The question was at which biaxial strain in the (100) plane the volume per atom of TiPd (Pmma) reaches 15.718 Å³, within 0.040 Å³. It was answered by calculations with PET-MAD-S 1.6 in UPET 0.3.1. Runs can only be carried out at the following settings: -1.2, 0, +1.2 and +2.4 %.

At 0 %, the first run gave 15.438 Å³. Because the result so far was too low and stretching a crystal usually gives it more volume, +1.2 % was chosen next. It gave 15.635 Å³. The last step went the right way but not far enough, so +2.4 %, further on, was run next. It gave 15.832 Å³. The search ended without a suitable setting. The results for +1.2 % and +2.4 %, which are neighbours among the available settings, enclose the target of 15.718 Å³, yet both lie outside the tolerance. +1.2 % comes closest, at 15.635 Å³, and linear interpolation between the two gives about +1.7 % for the target.